A search by bulk modulus among crystals that contain tin

The task: among 13 crystals that contain tin, find a crystal with a bulk modulus of 39.4 GPa, within 7.0 GPa. SevenNet with SevenNet-0+D3(BJ) calculates one candidate after another. We know the volume per atom of each candidate from earlier calculations, and the table shows these values.

```
candidate             structure  volume per atom (Å³)
Be2SiSnN4                  Aem2                 9.536
KLaSn2O6                 P4/mmm                13.575
HfSnCl8                      P2                26.525
HfSnSe2S2                    Pm                23.038
SnSiO4                   C222_1                15.606
GeSnO4                     Pmmm                11.064
KScSn2O6                   Amm2                13.483
Ca2HfSnO6                  C2/m                12.771
BaSnO3         cubic perovskite                14.408
SiSnPb2O8                  Cmm2                11.985
Mg4SiSnO8                 F-43m                10.458
Hf4SiGeSn2O16              Pmmm                11.509
CsSnI3         cubic perovskite                46.709
```

Among crystals that contain tin, a larger volume per atom mostly goes with a lower bulk modulus, as earlier results show. The search uses this to choose its candidates.

The search starts with GeSnO4, whose bulk modulus comes out as 200.4 GPa.

Since the value is too high, we choose HfSnCl8, with a larger volume per atom of 26.525 Å³. The calculation gives 12.9 GPa.

A straight line through the last two results puts the target at a volume per atom of about 24.340 Å³. Among the crystals left, HfSnSe2S2 comes nearest with 23.038 Å³, and it gives 37.4 GPa.

So the search ends here, with the crystal it looks for.